Which of 10 crystals that contain oxygen has an effective hole mass of 1.746 mₑ, within 0.040 mₑ? The effective hole mass is calculated with r2SCAN+D3(BJ) in VASP, one candidate at a time. Before these calculations, the structures had been relaxed with PBE+D3(BJ).

For each candidate, the band gap is already available from earlier work. The table lists them.

```
candidate,structure,band gap (eV)
ZnPb3O4,P4mm,1.8
MgSn3O4,P4mm,1.1
PbO,Pmn2_1,2.1
Ca3Ga2Cl2O5,I4/mmm,3.3
Mg3Ga2Cl2O5,I4/mmm,2.4
ZnSn3O4,P4mm,1.2
Mg3ZnO4,P4mm,0.5
CdSn3O4,P4mm,0.4
ZnSn3O4,Pmm2,0.7
Sr3Ga2Cl2O5,I4/mmm,2.4
```

To choose among the candidates, we use what earlier results show for crystals that contain oxygen: a larger band gap mostly comes with a larger effective hole mass.

1. The search begins with Mg3ZnO4, whose effective hole mass is 0.749 mₑ.
2. Too low, so a larger band gap is wanted next. PbO, with 2.1 eV, gives 3.003 mₑ.
3. The linear estimate from the last two results is a band gap of about 1.2 eV. The closest remaining candidate is ZnSn3O4 (P4mm) (1.2 eV). It gives 0.856 mₑ.
4. From the last two results, a straight line meets the target at a band gap of roughly 1.6 eV. Among those left, ZnPb3O4 is nearest with 1.8 eV, and its result is 1.719 mₑ.

Since this lies within the tolerance, the search ends with this crystal.